## Target volume per atom for ZrTaNbN3 (Amm2): search over the strain along [100] under uniaxial stress

This section finds the strain along [100] under uniaxial stress that gives ZrTaNbN3 (Amm2) a volume per atom of 11.255 Å³. The tolerance is 0.008 Å³. PET-OMat-S calculations in UPET are used. Runs are possible only at -1.5, -0.75, 0, +0.75 and +1.5 %.

At 0 %, the first run gives 11.210 Å³. The current result is too low. It is known that stretching a crystal usually gives it more volume. This points to +0.75 %, which gives 11.250 Å³. The target is met within the tolerance, and the search is complete.